To find a crystal among 10 crystals of space group C2 that contain oxygen whose band gap is 7.6 eV, within 0.1 eV, we run PBE0@PBE calculations in GPAW 26.7.0 for one candidate at a time. Before these calculations, all structures were relaxed with r2SCAN.

The following table gives the known mean atomic mass for every candidate.

```
candidate     mean atomic mass (u)
Rb2GePbO4                     64.3
CdGe2SnO7                     44.4
SiGeO4                        27.5
Si2GeCO8                      22.4
La3Y3Nb2O14                   49.7
Cs2GePbO4                     76.2
Si2GeO6                       25.0
MgZn2CdSi2O8                  32.3
ZrSi2GeO8                     29.0
K2GePbO4                      52.8
```

For crystals of space group C2 that contain oxygen, a higher mean atomic mass mostly goes with a smaller band gap, as earlier results show. We use this to choose among the candidates. We begin with SiGeO4, which gives 7.3 eV. This is too low, so we turn to a crystal with a lower mean atomic mass: Si2GeCO8, with 22.4 u. It gives 7.6 eV. This is the crystal we wanted, and the search ended after two runs.